At which strain along [010] under uniaxial stress does the density of TaNb2V3N6 (Pm) reach 8.793 g/cm³, within 0.010 g/cm³? This is answered here by calculations with PBEsol in VASP 6.6.1. Calculations are available only at the following settings: -3, -2, -1 and 0 %.

Run one is made at 0 %. It gives 8.717 g/cm³.

Because stretching a crystal usually lowers its density, a result that is too low tells us which side to search on. The next run uses -2 % and gives 8.816 g/cm³.

Since the target falls between the values at -2 % and 0 %, we try -1 %, which lies between them, and obtain 8.765 g/cm³.

The search ends without a match. Settings -2 % and -1 % sit next to each other and their results enclose 8.793 g/cm³, yet both fall outside the tolerance. The best available choice is -2 %, giving 8.816 g/cm³, and a straight line between the two results would reach the target near -1.5 %.